**Adjusting share of As replaced by P to reach a set band gap for GaAlAs2 (Cm)**

Task: find the share of As replaced by P at which the band gap of GaAlAs2 (Cm) reaches 1.785 eV, within 0.005 eV. Calculations use r2SCAN in the unnamed plane-wave code. Only 0, 33.3, 50, 83.3 and 100 % are available as settings for the runs.

Run 1 at 83.3 %: 1.846 eV. This is too high, and the direction is not yet known. A second run at 33.3 % gives 1.785 eV. This agrees with the target within tolerance, which ends the search.